The task is to find the biaxial strain in the (0001) plane that brings the density of GaAlN2 (P3m1) to 4.67 g/cm³, within 0.01 g/cm³. Each run is a calculation with r2SCAN in GPAW. The allowed settings are -2.4, -1.6, -0.8 and 0 %, and no others.

Start with a run at -0.8 %. This gives 4.73 g/cm³. We have a value that is too high. It is known that stretching a crystal usually lowers its density. That points the search toward 0 %. With 0 % we obtain 4.67 g/cm³. That is close enough to 4.67 g/cm³. No further run is needed.